At which share of Cd replaced by Zn does the lattice parameter c of CdSe (wurtzite) reach 7.16 Å, within 0.01 Å? This was determined by PET-OMat-S calculations in UPET. The available settings are limited to 0, 4.17, 6.25 and 12.5 %.

A first calculation at 4.17 % gives a value of 7.14 Å. Being below the target, the first value does not by itself indicate how to proceed, so 12.5 % is tried next and gives 7.10 Å. From a linear estimate based on the last two runs, about 0.0 % is expected to give the target. The calculation is therefore run at 0 % and returns 7.16 Å. This agrees with the target of 7.16 Å within the tolerance, and the search ends after three runs.

All of the runs discussed so far are collected in the table below, in chronological order.

| share replaced (%) | c (Å) |
|---|---|
| 4.17 | 7.14 |
| 12.5 | 7.10 |
| 0 | 7.16 |